Finding a wanted Debye temperature among crystals of three elements

Among 10 crystals of three elements, I searched for one with a Debye temperature of 276 K, within 20 K. The calculations used GFN1-xTB in tblite 0.8.0, one candidate per run.

The candidates and their known mean atomic mass:

```
candidate  structure  mean atomic mass (u)
Cu3AgBr4       P-43m                 77.27
In2AsP            Cm                 83.88
Al4GaP5          I-4                 33.25
Ga6As5N         P3m1                 67.25
Si7GeSn4          Cm                 62.01
AlGa2As3        C222                 65.20
TiV2C3          Immm                 30.96
B2AsP          P-4m2                 31.88
GaAlP2          P3m1                 39.66
Cu3AgBr4       Pm-3m                 77.27
```

I went by a trend seen in earlier results for crystals of three elements. Those with a higher mean atomic mass mostly have a lower Debye temperature.

1. The first candidate is Cu3AgBr4 (P-43m). Its Debye temperature comes out as 154 K.
2. This falls short. AlGa2As3 has a lower mean atomic mass, 65.20 u, so I tried it next. It gives 289 K.

That matches the target of 276 K. The search ends with this crystal, after two runs.